This search looks through 11 crystals that contain manganese for a mean nearest-neighbour distance of 2.4213 Å, within 0.0200 Å. I ran PET-OMat-S calculations in UPET 0.3.1 for one candidate after another.

I list the candidates with their mean atomic mass, which was available before the search.

```
candidate     structure  mean atomic mass (u)
MnCr3AlGa          P4mm                    51
LuMnCoSi2         I-4m2                    69
V3Mn3Pb2          P-6m2                    92
Ca4Mn2In2O11     P4/mmm                    36
NbMn2AlS6            R3                    42
MnZnSb2          P4/nmm                    91
NbMnSi2            P2_1                    51
NbMn2          P6_3/mmc                    68
Mn3Co3Ni2N2        Pmmm                    49
MnFe2Ni3Pd2        Pmm2                    69
MnZn3              R-3m                    63
```

For crystals that contain manganese, earlier results show that a higher mean atomic mass mostly goes with a larger mean nearest-neighbour distance, and I choose the next candidate on that basis.

I started with MnZnSb2 and obtained 2.7729 Å. Since the value exceeds the target, I took MnZn3, whose mean atomic mass is lower at 63 u. The result was 2.6750 Å. The result is above the target. Next came NbMn2AlS6, with a lower mean atomic mass of 42 u, which gave 2.4071 Å. This is the crystal the search was meant to find, and no further candidates need checking.